At which strain along [1-100] under uniaxial stress does the uniaxial stress of TiSn3Se8 (P-3m1) reach 1.79 GPa, within 0.20 GPa? MACE-MPA-0+D3(BJ) calculations in MACE 0.3.16 answer this. The entries for this crystal cover -2, -1, +1 and +2 % and no other settings.

At -2 %, the starting point, the result is -1.74 GPa. The current result is too low, and more stretching needs more tensile stress. The search therefore moves to +1 %. This gives 0.84 GPa. Drawing a straight line through the last two runs puts the target near +2.1 %. The closest available setting is +2 %, which gives 1.66 GPa. The result meets the target of 1.79 GPa within the tolerance. The search is complete.